Goal: find which of 12 films with (001) faces has an ionisation energy of 5.227 eV, within 0.100 eV. The ionisation energy is calculated for one candidate at a time with AM05 in SIESTA.

Band gap of each candidate, from earlier calculations:

| candidate | crystal structure | film | band gap (eV) |
|---|---|---|---|
| AgAsO2(001) | C2 | 6.3 Å | 2.36 |
| PbF2(001) | Pnma | 11.7 Å | 4.35 |
| Zn3SbP5(001) | – | 14 Å, Sb at the surface | 1.29 |
| YNbO4(001) | P2/c | 10.5 Å | 3.38 |
| Zn3AsP5(001) | – | 14 Å, As at the surface | 1.46 |
| ZrHfO4(001) | P2_1 | 10.5 Å | 2.78 |
| MgS(001) | rock salt | 10.4 Å | 2.81 |
| Si(001) | diamond | 5.4 Å, H-capped | 1.94 |
| Ta2ZnO6(001) | P4_2/mnm | 18.3 Å | 2.33 |
| Sn(001) | diamond | 11.6 Å, H-capped | 0.44 |
| NaBr(001) | rock salt | 11.9 Å | 4.47 |
| RbReO4(001) | I4_1/a | 13.0 Å | 4.20 |

The choice follows earlier results for films with (001) faces: those with a larger band gap mostly have a higher ionisation energy as well.

1. First candidate: Ta2ZnO6(001), with an ionisation energy of 6.874 eV.
2. Since the value is too high, Sn(001) is tried next for its smaller band gap of 0.44 eV. It gives 4.665 eV.
3. Linear estimate from the last two results: a band gap of about 0.92 eV. Next is Zn3SbP5(001) (1.29 eV), the closest left, with 4.067 eV.
4. The result for Zn3SbP5(001) moved away from the target, against the rule of thumb, so the band gap is not all that counts. The search goes on. To raise the result, the next crystal has a larger band gap: Si(001), at 1.94 eV. Its calculation gives 5.296 eV.

Close enough to 5.227 eV, so this crystal is the one looked for.